## Finding the share of Ga replaced by Al at which ZnGaTlO4 (R3m) reaches a target band gap

Target: a band gap of 0.69 eV for ZnGaTlO4 (R3m), with a tolerance of 0.03 eV. We vary the share of Ga replaced by Al and calculate each case with PBE in Quantum ESPRESSO. Only 0, 33.3, 66.7 and 100 % are possible settings for a run here.

Starting from 100 %, we obtain 0.86 eV. The first run used an end of the available range and gave a value above the target. Only settings on one side remain, so 33.3 % is run next. It gives 0.53 eV.

A straight line through the last two runs reaches the target at about 66 %. The nearest available setting is 66.7 %, and it gives 0.68 eV. This is close enough to 0.69 eV, within the tolerance. The search ends after three runs.